Using MACE and MACE-MPA-0, we sought the share of Ga replaced by Fe at which the distance to the site's neighbours of GaAs (wurtzite) comes to 2.400 Å, with a tolerance of 0.001 Å. Runs are available only at 0, 5.56, 12.5 and 25 %.

Starting at 5.56 %, we obtain 2.407 Å. The value is too high. With only one point, the direction is unclear, so we try 0 %, which gives 2.488 Å. The last step went the wrong way, so the next run is at 25 %, on the other side. It gives 2.400 Å. That is within tolerance, so no further run is needed. The search took three runs.